**Screening crystals that contain gallium for a target effective electron mass**

Among 8 crystals that contain gallium, one was sought whose effective electron mass came to 0.215 mₑ, to within 0.010 mₑ. The candidates were calculated one by one with rev-vdW-DF2, using CP2K 2026.2. Relaxation of the crystal structures had been carried out earlier, with PBEsol.

Values of the minimum direct gap, known for each candidate from earlier work, are given in the table below.

| candidate | minimum direct gap (eV) |
|---|---|
| Al2GaAs3 (Imm2) | 1.37 |
| Al2GaIn3N6 (Cm) | 0.92 |
| GaAlP2 (P3m1) | 1.56 |
| AlGaIn3P5 (Imm2) | 1.08 |
| Sc2AlGa2N5 (R3m) | 1.35 |
| AlGaO3 (Cm) | 3.25 |
| GaInO3 (P6_3/mmc) | 1.74 |
| ScGaO3 (Cm) | 2.90 |

In choosing among the candidates, use was made of earlier results for crystals that contain gallium: those with a larger minimum direct gap had mostly shown a larger effective electron mass. A first calculation, for Al2GaAs3, gave an effective electron mass of 0.086 mₑ. The result fell short of the target, and a candidate with a larger minimum direct gap was chosen, GaInO3 at 1.74 eV. This gave 0.187 mₑ. Too low a value led to ScGaO3, whose minimum direct gap of 2.90 eV was larger. The calculation gave 0.409 mₑ. After three runs, the search was brought to a close with no crystal found. The results gathered up to that point, read according to the guiding rule, placed the minimum direct gap of the sought crystal between 1.74 eV and 2.90 eV. No remaining candidate had a value in that interval, and the closest result had been 0.187 mₑ for GaInO3.